Value of pressure giving a required change in volume per atom for MoSi2 (I4/mmm)

Runs with PBE in SIESTA determine at which pressure the change in volume per atom of MoSi2 (I4/mmm) comes to −4.111 %, within 0.200 %. No settings other than 3, 6, 9 and 12 GPa are available for runs.

At 6 GPa the result is −2.854 %.

The result lies above the target, and a single run gives no direction. The run at 9 GPa gives −4.107 %.

This meets the target within the tolerance. The search ends after two runs.